For B2PN (Cmm2), the task is to locate the pressure that gives a lattice parameter b of 6.47 Å, with a tolerance of 0.04 Å. The runs are done with GFN1-xTB in tblite 0.8.0. Runs exist for 0, 1, 2, 3 and 4 GPa and for no other settings, so the question has to be answered on this grid.

The search begins at 1 GPa, where the value is 6.81 Å. As pressure usually shortens the lattice parameters, and the present value is too high, the search moves towards 3 GPa. With this setting we obtain 6.47 Å. This meets the target. The setting sought is 3 GPa, with 6.47 Å, found after two runs.